This search concerned the pressure needed for V (bcc) to reach a lattice parameter a of 2.9839 Å, within 0.0010 Å. The lattice parameter a was calculated with r2SCAN, using VASP. Runs were possible at 0, 1.5, 3 and 6 GPa and at no intermediate or further settings.

A first run was made at 3 GPa and gave 2.9690 Å. At this stage the result was too low. It is known that pressure usually shortens the lattice parameters, so the search moved to 1.5 GPa. There the value was 2.9762 Å. Drawing a straight line through the last two results placed the target near -0.1 GPa. The closest setting available was 0 GPa, and it gave 2.9838 Å. The search was therefore finished, having reached 2.9839 Å within the tolerance.